PBEsol calculations in the unnamed code are used to find the biaxial strain in the (100) plane at which Co2AuSn (P4/mmm) has a volume per atom of 14.04 Å³, to within 0.03 Å³. The available settings are -2, -1, 0, +1 and +2 %, and no runs can be made at other values.

The first run, at -1 %, gives 13.88 Å³. The value so far is too low. Since stretching a crystal usually gives it more volume, the next setting is +1 %, which gives 14.18 Å³. From a linear estimate, the target lies at about +0.1 %. Running the nearest setting, 0 %: 14.03 Å³. This meets the target within the tolerance, and no further runs are needed.